What pressure brings the Fermi velocity of ZnGa2Ni (P-3m1) to 8.575 ×10⁵ m/s? We accept anything within 0.020 ×10⁵ m/s and find it with r2SCAN calculations in VASP. The geometry of each crystal comes from an earlier relaxation with PBEsol. Keep in mind that runs are possible only at 0, 2, 4 and 6 GPa, and at no other setting.

A first run at 0 GPa gives 8.435 ×10⁵ m/s. Since the first run sat at one end of the range and its value was already too low, there is only one direction left to go. So we move to 4 GPa, which gives 8.682 ×10⁵ m/s. A straight line through the last two runs reaches the target at about 2.3 GPa. The nearest setting we can use is 2 GPa, and it gives 8.565 ×10⁵ m/s. That is within the tolerance, and the search stops after three runs.

To keep track, this is the full list of runs, in the order they were done.

```
pressure (GPa)  mean Fermi velocity (×10⁵ m/s)
0                                        8.435
4                                        8.682
2                                        8.565
```